This search goes through 10 crystals of three elements to find one whose shear modulus is 113.11 GPa, within 4.00 GPa. Candidates are run one at a time with MACE-MPA-0 in MACE.

We start from the volume per atom of the candidates, taken from earlier calculations and collected in the table below.

| candidate | structure | volume per atom (Å³) |
|---|---|---|
| RuMoN2 | P-3m1 | 9.83 |
| BaPbO2 | P4/mmm | 20.05 |
| Na3CuI4 | P-43m | 41.00 |
| In4Sb3P | P-43m | 33.54 |
| Si5PbC6 | P3m1 | 11.79 |
| InCoCu | P6_3/mmc | 14.56 |
| Si2GeC | I-42d | 15.06 |
| GaFe2Pt | F-43m | 13.57 |
| GeSn3C2 | Cm | 20.01 |
| Al5InN6 | P31m | 11.41 |

The search is guided by a trend seen in earlier results for crystals of three elements. Those with a larger volume per atom mostly have a lower shear modulus.

For the first candidate, Na3CuI4, the calculation gives 3.12 GPa.

The target lies above this result, so the search continues with GaFe2Pt, which has a smaller volume per atom of 13.57 Å³. It yields 50.20 GPa.

Too low, so we choose a smaller volume per atom. The next candidate is RuMoN2 (9.83 Å³), which gives 113.58 GPa.

This is the crystal the search was looking for.